We now seek, among 8 crystals of space group P3m1 that contain nitrogen, a crystal with an elastic constant C13 of 112.9 GPa, allowing 1.0 GPa. The elastic constant C13 is obtained with PET-OMAD-S+D3(BJ) in UPET for one candidate after another. Earlier calculations give the formation energy of every candidate. These values are collected in the following table.

```
candidate	formation energy (eV/atom)
ScInN2	-0.948
Ga5In3N8	-0.384
Zn2BrN	-0.266
ScGa5N6	-0.843
AlGaPN	-0.554
Sc2AlGaN4	-1.417
Mg4SiSn3N8	-0.595
Mg4Si3SnN8	-0.897
```

Earlier results for crystals of space group P3m1 that contain nitrogen show that those with a higher formation energy mostly have a lower elastic constant C13. This guides the choice of the next candidate.

The search starts with ScGa5N6. Its elastic constant C13 is 104.2 GPa. Since the value is too low, the next candidate is ScInN2, with a lower formation energy of -0.948 eV/atom. Its result is 112.6 GPa. This crystal is therefore the one we were looking for.